Volume per atom across crystals of four elements: finding a crystal with a set value

We are given 11 crystals of four elements and need one with a volume per atom of 23.75 Å³, to within 0.70 Å³. Candidates are calculated one by one using LDA in SIESTA 5.4.2.

The table gives the known mean atomic mass of the candidates.

```
candidate   structure  mean atomic mass (u)
HfSiGe2O8        Cmm2                    40
TaVCN            P3m1                    64
Mo2Sn2Se7S       P3m1                    85
Mo3SnTe7Se       P3m1                   115
Cd2Sn2Se3S         Pm                    91
Cu2AgPSe4       I-42m                    73
NaSiGeN3           Cm                    28
AlCoCuIr         P3m1                    85
AlCu2AgTe4      I-42m                    97
WMo2SnTe8        P3m1                   126
GaInTeSe           Cm                    98
```

To guide the choice, we use a trend from earlier results for crystals of four elements: those with a higher mean atomic mass mostly have a larger volume per atom.

For Cu2AgPSe4, the first candidate, the result is 21.27 Å³.

As the value falls short of the target, the next candidate should have a higher mean atomic mass. This is Mo2Sn2Se7S, at 85 u, which gives 21.56 Å³.

To bring the value up, the next candidate has a higher mean atomic mass: AlCu2AgTe4 (97 u). It returns 26.70 Å³.

A straight line through the last two results puts the target at a mean atomic mass of about 90 u. Of the remaining candidates, Cd2Sn2Se3S (91 u) comes nearest and gives 23.39 Å³.

Since this crystal meets the target, the search is complete after four runs.